The task is to pick out, from 14 crystals that contain iron, one that has a net spin moment per atom of 1.423 μB within 0.060 μB. We calculate the net spin moment per atom for a single candidate at a time with RPBE, run in GPAW 26.7.0. For these calculations we started from crystal structures that had been relaxed with PBEsol. The table below lists the density of states near the Fermi level of all candidates, taken from calculations done earlier.

| candidate | structure | DOS within 0.2 eV of the Fermi level (states/eV per atom) |
|---|---|---|
| FeNi | R-3m | 0.865 |
| LaFeO3 | cubic perovskite | 0.482 |
| Ti2MnFeO6 | R3 | 0.392 |
| TiFeSb2O6 | Pmm2 | 0.168 |
| ScTaFeRu | P4mm | 0.354 |
| FePd | P4/mmm | 0.612 |
| CrFeTe2 | P-3m1 | 0.447 |
| Fe3Sn | Fm-3m | 0.825 |
| ScFe2BiO6 | R3 | 0.504 |
| La2AlFeO6 | Fm-3m | 0.462 |
| FeBiS3 | R3m | 0.623 |
| FeBiSe3 | R3m | 0.685 |
| FeCo | CsCl type | 0.809 |
| FeCoNiPd | Pmmm | 0.668 |

To choose among the candidates, we rely on earlier results for crystals that contain iron. In those, a higher density of states near the Fermi level has mostly been accompanied by a larger net spin moment per atom.

The first candidate is LaFeO3, and the calculation gives a net spin moment per atom of 0.544 μB.

This is too low, so we next try a crystal with a higher density of states near the Fermi level: FeCo, whose density of states near the Fermi level is 0.809 states/eV per atom. It gives 2.207 μB.

From a linear estimate based on the last two results, the target lies at a density of states near the Fermi level of about 0.655 states/eV per atom. Among those left, FeCoNiPd is nearest (0.668 states/eV per atom) and gives 1.390 μB.

So this is the crystal we were looking for, with a result close enough to 1.423 μB. The search took three runs.